We look for the biaxial strain in the (111) plane that brings the density of BaS (rock salt) to 4.32 g/cm³, with a tolerance of 0.01 g/cm³, using r2SCAN calculations in VASP 6.6.1. The runs are restricted to -1.5, -0.75, 0, +0.75 and +1.5 %, and no other settings can be used.

The first calculation is made at +1.5 % and gives 4.18 g/cm³. Our value is too low. It is known that stretching a crystal usually lowers its density, so the search continues with 0 %. This gives 4.25 g/cm³.

From a straight line through the two most recent points, the target lies near −1.50 %. At −1.5 %, the nearest available setting, the result is 4.32 g/cm³. This is within the tolerance, so the search stops here.